At which biaxial strain in the (0001) plane does the strain normal to the plane of AlBN2 (R3m) come to 0.269 %, within 0.060 %? The question is addressed by calculations with PET-OMat-S, carried out in UPET. Because the runs were restricted to -2, -1, +1 and +2 %, intermediate settings are not considered here.

A first calculation is made at +2 % and gives −0.602 %. Given that a crystal that is stretched in a plane usually gets thinner across it, and that the present value is too low, the setting +1 % follows. Its result is −0.287 %. From a straight line through the latest two points, the target is expected at about −0.8 %. The next run therefore uses −1 %, the closest available setting, and yields 0.287 %. With this value inside the tolerance, no further runs are needed.